## Candidates with a given effective hole mass from crystals that contain titanium

Among 12 crystals that contain titanium, one with an effective hole mass within 0.1 mₑ of 1.1 mₑ is sought. Calculations with PBE+D3(BJ) in VASP are run for one candidate at a time.

Listed below is the minimum direct gap of the candidates, as found in earlier calculations.

\begin{tabular}{lr}
\hline
candidate & minimum direct gap (eV) \\
\hline
HfTiAs2Br2 (Pm) & 1.0 \\
TiBr4 (C2/c) & 1.8 \\
TiPbBr6 (R3) & 1.4 \\
TiPb9O11 (P4) & 1.9 \\
TiSnS4 (P3m1) & 0.6 \\
TiPI (P3m1) & 0.7 \\
TiBr2F2 (Cmmm) & 0.7 \\
Ti2CO2 (I-4m2) & 0.9 \\
TiAsCl (P3m1) & 0.9 \\
Hf2TiSnS8 (Cm) & 0.6 \\
ZrHf2TiS8 (C2/m) & 0.3 \\
TiHgBi2O6 (P4mm) & 2.1 \\
\hline
\end{tabular}

Earlier results for crystals that contain titanium show that those with a larger minimum direct gap mostly have a larger effective hole mass. This guides the choice of candidates.

First in line is TiPbBr6, with an effective hole mass of 1.3 mₑ.

That is too high, so a crystal with a smaller minimum direct gap comes next: HfTiAs2Br2, with 1.0 eV. It gives 1.4 mₑ.

The result for HfTiAs2Br2 moved away from the target, against the rule of thumb, so minimum direct gap is not all that counts. The search goes on. With the result too high, TiBr2F2 follows, having a smaller minimum direct gap of 0.7 eV. It gives 1.1 mₑ.

This is the crystal that was looked for, so the search ends here.